Target: a bulk modulus of 76.32 GPa within 2.00 GPa, among 14 crystals that contain zinc. Each candidate is calculated in turn with LDA in CP2K 2026.2.

Earlier calculations give the following values of mean nearest-neighbour distance for the candidates:

| candidate | structure | mean nearest-neighbour distance (Å) |
|---|---|---|
| ZnPbP2 | I-42d | 2.397 |
| ZnGeTe2 | R-3m | 2.854 |
| ZnS | P6_222 | 2.336 |
| ZnSnSb2 | I-42d | 2.650 |
| ZnCdSn2Sb4 | I-4 | 2.677 |
| MgZnTe2 | R3m | 2.653 |
| Zn2TeSe | I-42d | 2.476 |
| HgZnTe2 | P3m1 | 2.666 |
| ZnCd2Se3 | Imm2 | 2.486 |
| ZnCd2S3 | P3m1 | 2.403 |
| ZnCd2S3 | Imm2 | 2.372 |
| ZnSiN2 | P3m1 | 1.766 |
| ZnAl2SiAs4 | I-42m | 2.383 |
| ZnAl2Te4 | P-42m | 2.622 |

For crystals that contain zinc, earlier results link a larger mean nearest-neighbour distance mostly to a lower bulk modulus. The search uses this to choose candidates.

For Zn2TeSe, the first candidate, the bulk modulus is 62.62 GPa. To bring the value up, ZnAl2SiAs4 with a smaller mean nearest-neighbour distance (2.383 Å) is calculated next: 76.61 GPa. The value falls inside the tolerance, so the search stops with this crystal.